This entry determines the shear strain between [110] and [001] at which the mean nearest-neighbour distance of Ba2TiMnSb4 (I-4m2) reaches 2.9975 Å, within 0.0010 Å, using MACE-MPA-0 calculations in MACE 0.3.16. Calculations are available only at the following settings: 0, +0.75, +1.5 and +2.25 %.

At +1.5 %, the starting point, the result is 2.9996 Å. This is too high. A single run does not show which way to go, so a second run is made at +2.25 %. It gives 2.9968 Å. The search is complete after two runs, since the result lies within the tolerance.